## Selecting among crystals of space group P3m1 that contain selenium a crystal with a prescribed band gap

Among 14 crystals of space group P3m1 that contain selenium, one is sought whose band gap equals 1.520 eV within 0.040 eV. The candidates are calculated one after the other with HSE06@PBE in GPAW 26.7.0. The geometries used here come from a relaxation carried out beforehand with r2SCAN+D3(BJ).

The candidates are listed below together with their known mean atomic mass.

| candidate | mean atomic mass (u) |
|---|---|
| Bi5AsTe5Se4 | 138.2 |
| Ga6In2Te3Se5 | 89.1 |
| W2TeSe2S | 114.2 |
| Sn2Se3S | 84.4 |
| GaIn3Se2S2 | 79.5 |
| ZrSnSe3S | 79.8 |
| Ga8Te3Se5 | 83.5 |
| Sn4TeSe4S3 | 84.5 |
| In4SeS3 | 79.3 |
| Ga7InSe8 | 77.2 |
| W4Se7S | 110.0 |
| GaBi5Te5Se4 | 137.9 |
| Al4TeSeS2 | 47.3 |
| Al8Se5S3 | 44.2 |

Among crystals of space group P3m1 that contain selenium, the band gap has in earlier results mostly fallen as the mean atomic mass rises, and the search is guided accordingly.

Starting with Al8Se5S3, the calculated band gap is 1.930 eV.

The value is too high. Taking Ga7InSe8 next, whose mean atomic mass is 77.2 u and thus higher, gives 1.520 eV.

This crystal therefore satisfies the condition, and the search ends after two runs.